Screening of crystals that contain gallium for formation energy

Which of 14 crystals that contain gallium has a formation energy of -0.501 eV/atom, to within 0.090 eV/atom? To answer this, the formation energy is calculated for individual candidates in turn, using PBE in Quantum ESPRESSO. Values of the volume per atom from earlier calculations are available for all candidates and are tabulated below.

```
candidate,structure,volume per atom (Å³)
Cr4GaCuS8,F-43m,17.729
GaIn3P4,P-43m,24.987
ScGaIn2N4,P3m1,14.632
AlGaIn2As4,Pmm2,26.435
BaGaAgF6,P312,17.740
GaAlP2,Pmn2_1,20.856
Ta2Ga,P6_3/mmc,17.043
GaFeO3,R-3,10.269
GaInAs2,P-4m2,26.585
GaIn2As3,Cc,27.583
Ga3InAs4,Amm2,25.234
Sc4GaN5,R-3m,11.141
ScAlGaN3,P3m1,9.915
Y2GaInO6,P-6m2,13.611
```

Previous results for crystals that contain gallium suggest that a larger volume per atom is mostly accompanied by a higher formation energy. The next candidate is chosen on this basis.

For Sc4GaN5, the first candidate, the calculated formation energy is -1.524 eV/atom.

To raise the result, the next crystal has a larger volume per atom: BaGaAgF6, at 17.740 Å³. Its calculation gives -2.691 eV/atom.

The calculation for BaGaAgF6 runs against the rule of thumb, moving the result away from the target. Other influences besides the volume per atom must be present. The search continues. Since the result falls short of the target, the next candidate should have a larger volume per atom. This is GaIn2As3 (27.583 Å³), which gives -0.267 eV/atom.

A linear estimate from the last two results places the target near a volume per atom of 26.633 Å³. The closest remaining candidate is GaInAs2, at 26.585 Å³. Its result is -0.276 eV/atom.

Since the result exceeds the target, the next candidate should have a smaller volume per atom. This is GaIn3P4 (24.987 Å³), which gives -0.266 eV/atom.

Against the expected tendency, GaIn3P4 gives a result further from the target. The volume per atom evidently does not determine the outcome on its own, and the search proceeds. To lower the result, the next crystal has a smaller volume per atom: GaAlP2, at 20.856 Å³. Its calculation gives -0.529 eV/atom.

This is the crystal in question, and no further candidates are examined.